The aim is to find the share of F replaced by O at which the gap between filled and empty levels of InHF2 (P4/mmm) reaches -0.017 eV, to within 0.040 eV. This is determined from calculations with PBE in VASP 6.6.1. Calculations are available only at 0, 6.25, 12.5 and 25 %.

Starting at 12.5 %, the result is 0.089 eV. This is too high, and a single run does not show which way to move, so a second run is made at 6.25 %. It gives 0.134 eV. The last two runs, joined by a straight line, reach the target at approximately 27.2 %. The next run is therefore at 25 %, which gives 0.000 eV. This meets the target within the tolerance, so the search is complete after three runs.